The task is to find the share of Ru replaced by As at which AlRu (CsCl type) has a lattice parameter a of 3.034 Å, to within 0.001 Å. The calculations use BEEF-vdW in VASP 6.6.1. Only the settings 0, 3.7, 6.25 and 12.5 % are available for runs.

A first run at 6.25 % returns 3.019 Å. This is too low, and one run does not show which way to go. A second run at 12.5 % gives 3.034 Å. The deviation from the target of 3.034 Å is within the tolerance, so no further runs are needed.